The question here is which of 9 sulfur-doped crystals has a maximum gap near the Fermi level of 2.5 eV, within 0.1 eV. The maximum gap near the Fermi level is calculated one candidate at a time with rev-vdW-DF2 in VASP.

The table below gives the distance to the site's neighbours of the candidates, as obtained in earlier calculations.

```
candidate    crystal structure                     defect  mean distance to neighbours (Å)
GeSb2Te2Se2                R3m  S-doped, cell of 28 atoms                            2.961
Mo2Te3Se                  P3m1  S-doped, cell of 24 atoms                            2.443
Ga2TeSe                 P6_3mc  S-doped, cell of 32 atoms                            2.434
ReNCl4                      I4  S-doped, cell of 24 atoms                            2.090
HgSe                    P3_221  S-doped, cell of 24 atoms                            2.454
BiI                       C2/m  S-doped, cell of 24 atoms                            2.628
MoSe2                      R3m  S-doped, cell of 36 atoms                            2.413
MoTe2                 P6_3/mmc  S-doped, cell of 24 atoms                            2.428
H6C6Br3N                P2_1/m  S-doped, cell of 32 atoms                            1.707
```

Among sulfur-doped crystals, a larger distance to the site's neighbours has mostly gone together with a smaller maximum gap near the Fermi level in earlier results. The search uses this as a guide. The first candidate is S-doped Mo2Te3Se, and its maximum gap near the Fermi level comes out as 0.5 eV. Since the value is too low, the next candidate is S-doped H6C6Br3N, with a smaller distance to the site's neighbours of 1.707 Å. Its result is 2.5 eV. Since this is within the tolerance of the target, no further crystals need to be examined.